Which biaxial strain in the (001) plane gives ZnS (zinc blende) the band gap we want?

At which biaxial strain in the (001) plane does the band gap of ZnS (zinc blende) reach 1.719 eV, within 0.010 eV? We answer this with PBE calculations in CP2K 2026.2. Keep in mind that runs exist for -1.5, 0, +1.5 and +3 % only.

Our first run is at 0 %. The result is 1.968 eV. Too high so far. Since one run says nothing about the direction, we add a run at -1.5 %. It gives 1.981 eV.

The direction was wrong. A run on the other side, at +1.5 %, gives 1.843 eV. From a straight line through the last two points, the target should lie near +4.2 %. The closest setting we can use is +3 %, and there the result is 1.726 eV. We are within the tolerance now, so the search stops here after four runs.